Calculations with PBEsol in GPAW are used to find, among 11 crystals of space group I-4, one whose volume per atom is 29.233 Å³ within 0.700 Å³. Candidates are taken one at a time. The mean atomic mass of each candidate is already known and is listed below.

```
candidate   mean atomic mass (u)
MgZn4S5                    44.61
Zn4HgTe5                  110.01
HfCuAgHgS4                 84.84
ZnAl2Se4                   62.18
LiZnPTe4                   87.67
CdAg2SnSe4                 95.34
Zn4SiSnO8                  38.31
BiAsO4                     57.98
HfTiGe2O8                  41.63
In2HgTe4                  134.38
Sr2WMoO8                   48.59
```

Earlier results for crystals of space group I-4 show that those with a higher mean atomic mass mostly have a larger volume per atom. This trend, which holds for crystals of space group I-4, guides the choice of candidates. For In2HgTe4, the first candidate, the volume per atom comes out at 34.228 Å³. The value is too high. A crystal with a lower mean atomic mass is taken next, Zn4HgTe5 (110.01 u), and gives 28.968 Å³. This crystal matches the target within the tolerance and is the one sought.